The biaxial strain in the (010) plane at which ZrHfTi2N4 (Pmmm) reaches a chosen density

The target is a density of 7.809 g/cm³ for ZrHfTi2N4 (Pmmm), with a tolerance of 0.020 g/cm³, and the setting to be varied is the biaxial strain in the (010) plane. The calculations are done with PBE in Quantum ESPRESSO 7.5. For this question, the available settings are -0.8, 0, +0.8 and +1.6 %. Runs at any setting in between cannot be made.

As a starting point, a run at 0 % yields 8.024 g/cm³.

Stretching a crystal usually lowers its density, as is known from physics. With the current value too high, this fixes the side on which the next setting lies, and +1.6 % was therefore run. Its result was 7.820 g/cm³. This result lies close enough to the target, so no further runs are needed.